### Matching a target maximum zone-centre phonon frequency without LO shift within crystals of space group Pmn2_1

The question here is which of 11 crystals of space group Pmn2_1 has a maximum zone-centre phonon frequency without LO shift of 474.69 cm⁻¹, within 40.00 cm⁻¹. We calculate the maximum zone-centre phonon frequency without LO shift for one candidate at a time with PBEsol in VASP. Here is the mean nearest-neighbour distance of each candidate, taken from earlier calculations.

| candidate | mean nearest-neighbour distance (Å) |
|---|---|
| TaSbO4 | 1.991 |
| AlGaSe3 | 2.372 |
| NiAg2Sn | 2.745 |
| GaHO2 | 1.380 |
| SiCN2 | 1.533 |
| NiRuSiGe | 2.359 |
| FeAsI | 2.406 |
| LiCuBr2 | 2.442 |
| CdSeO4 | 1.762 |
| MgZnSe2 | 2.474 |
| FeSbI | 2.515 |

In earlier results for crystals of space group Pmn2_1, the crystals with a lower maximum zone-centre phonon frequency without LO shift were mostly the ones with a larger mean nearest-neighbour distance, so we use the mean nearest-neighbour distance to guide the search. First up is GaHO2, with a maximum zone-centre phonon frequency without LO shift of 2075.49 cm⁻¹. That is too high. The next candidate, NiAg2Sn, has a larger mean nearest-neighbour distance (2.745 Å) and gives 191.98 cm⁻¹. A straight line through the last two results puts the target at a mean nearest-neighbour distance of about 2.540 Å. Of the candidates left, FeSbI comes nearest (2.515 Å), and it gives 263.28 cm⁻¹. A linear estimate from the last two results points to a mean nearest-neighbour distance of roughly 1.833 Å. The closest remaining candidate is CdSeO4, at 1.762 Å, which gives 857.85 cm⁻¹. From the last two results, a straight line suggests a mean nearest-neighbour distance of about 2.247 Å. Among the remaining crystals, NiRuSiGe with 2.359 Å is closest. It gives 475.82 cm⁻¹. So this crystal matches within the tolerance, and the search stops here.